**Picking out one of the crystals that contain germanium by its minimum direct gap**

The goal is a minimum direct gap of 1.977 eV, with a tolerance of 0.100 eV, among 10 crystals that contain germanium. We work through them one by one with rev-vdW-DF2 calculations in CP2K. The mean atomic mass of every candidate is known in advance, so here it is.

| candidate | structure | mean atomic mass (u) |
|---|---|---|
| Sc2GeTe2Se2 | Imm2 | 82.2 |
| GeSn3O4 | C2/m | 61.6 |
| SiGe2 | Imma | 57.8 |
| SiGe5N8 | I-4 | 35.9 |
| GeSb2Te2S2 | R3m | 90.8 |
| Si3GeO8 | Cmmm | 23.7 |
| BaGeF4 | P4/nmm | 47.7 |
| Si5GeN8 | I-4 | 23.2 |
| SrAlGeH | P3m1 | 47.1 |
| HfSiGe4N8 | C2/m | 43.5 |

The choice is guided by earlier results for crystals that contain germanium, in which a higher mean atomic mass mostly came with a smaller minimum direct gap.

The first candidate is SiGe2, which gives 0.430 eV.

The result is below the target, so we pick a crystal with a lower mean atomic mass, namely SiGe5N8 at 35.9 u, and get 1.956 eV.

That is within the tolerance, so this crystal is the one we were looking for, found after two runs.